A formation energy of −0.198 eV/atom, within 0.040 eV/atom, is sought among 14 crystals of space group P-3m1 that contain selenium, calculating the candidates one by one with rVV10 in VASP 6.6.1.

The candidates and their known mean atomic mass are these:

<table>
<tr><th>candidate</th><th>mean atomic mass (u)</th></tr>
<tr><td>W2Te3Se</td><td>138.2</td></tr>
<tr><td>ReTeSe</td><td>130.9</td></tr>
<tr><td>ZrTi2VSe8</td><td>72.5</td></tr>
<tr><td>Sc2Ge2Se5</td><td>70.0</td></tr>
<tr><td>Sn3Se2S4</td><td>71.4</td></tr>
<tr><td>Ge2Sb2Se5</td><td>87.1</td></tr>
<tr><td>Al2Cd2Se5</td><td>74.8</td></tr>
<tr><td>SnTeSe</td><td>108.4</td></tr>
<tr><td>TaSnSe2S2</td><td>87.0</td></tr>
<tr><td>WSn3Se8</td><td>97.6</td></tr>
<tr><td>ReSnSe2S2</td><td>87.8</td></tr>
<tr><td>Si2SeS3</td><td>38.6</td></tr>
<tr><td>Ga2Ge2Se5</td><td>75.5</td></tr>
<tr><td>Mo3Se2S4</td><td>63.8</td></tr>
</table>

Among crystals of space group P-3m1 that contain selenium, a higher mean atomic mass has mostly come with a higher formation energy in earlier results, which guides the selection.

For Sc2Ge2Se5, the first candidate, the formation energy comes out as −1.001 eV/atom. This result is too low, so a crystal with a higher mean atomic mass is taken next: ReTeSe, with a mean atomic mass of 130.9 u. It gives 0.139 eV/atom. A straight line through the two latest results suggests a mean atomic mass near 112.9 u. The remaining crystal closest to it is SnTeSe (108.4 u), with a result of −0.117 eV/atom. A linear estimate from the last two results places the target near a mean atomic mass of 101.3 u. The closest remaining candidate is WSn3Se8 (97.6 u), which gives −0.213 eV/atom. With this value inside the tolerance, the search is complete after four runs.